Which of 11 crystals of space group C2/m that contain molybdenum reaches a volume per atom of 16.213 Å³, within 0.200 Å³, is settled by calculation. With PBE in VASP 6.6.1, the candidates are treated one at a time. The following table lists the known mean atomic mass of every candidate.

| candidate | mean atomic mass (u) |
|---|---|
| ZrTi2MoGe4 | 71.68 |
| ZrTi2MoC4 | 41.37 |
| ZrTi2Mo2N5 | 44.89 |
| Nb2Mo4N3 | 67.96 |
| ZrTi2MoSi4 | 49.41 |
| Mn4Fe11Mo2C5 | 49.36 |
| Ti3Mo4 | 75.34 |
| W7Mo | 172.85 |
| HfMo3N4 | 65.30 |
| NiMo2P | 70.39 |
| W2Mo5 | 121.06 |

Earlier results for crystals of space group C2/m that contain molybdenum show that those with a higher mean atomic mass mostly have a larger volume per atom. This guides the choice of the next candidate.

1. The search starts with ZrTi2MoSi4. Its volume per atom is 15.943 Å³.
2. The result lies below the target. We therefore turn to a crystal with a higher mean atomic mass, namely HfMo3N4 (65.30 u), and obtain 10.550 Å³.
3. With HfMo3N4 the value moved the wrong way. The mean atomic mass guides the search, but it does not decide everything, and we carry on. To bring the value up, we move to a higher mean atomic mass and take W2Mo5, at 121.06 u. The calculation gives 15.912 Å³.
4. Since the value is too low, the next candidate is W7Mo, with a higher mean atomic mass of 172.85 u. Its result is 16.122 Å³.

Since the result is within the tolerance, the search has found its crystal.